Finding the biaxial strain in the (100) plane that gives Ti2NbCN2 (Amm2) its wanted density

The task: find the biaxial strain in the (100) plane that gives Ti2NbCN2 (Amm2) a density of 6.337 g/cm³, within 0.010 g/cm³. We use r2SCAN in VASP. The available runs use -1, -0.5, 0, +0.5 and +1 %, and nothing lies in between.

We start at 0 % and obtain 6.236 g/cm³. The current result is too low. Since stretching a crystal usually lowers its density, the next run moves to −0.5 %, which gives 6.288 g/cm³.

A linear estimate gives about −0.97 %. Since −1 % is the nearest available setting, we run it and get 6.340 g/cm³. This lies within the tolerance, so the search stops after three runs.